The question here is at which biaxial strain in the (001) plane the mean nearest-neighbour distance of BaCaGa4O8 (Imm2) reaches 1.9430 Å, within 0.0005 Å. I answered it with PET-OMAD-S calculations in UPET. Only a fixed set of settings could be run, namely -1, 0, +1 and +2 %.

The starting point was 0 %, where the value came out as 1.9466 Å.

It is known that stretching a crystal usually moves its atoms apart. Because the current value was too high, this pointed to -1 % as the next setting, and the run there gave 1.9430 Å. Since this value lies within the tolerance, no further runs were needed, and the search took two runs in total.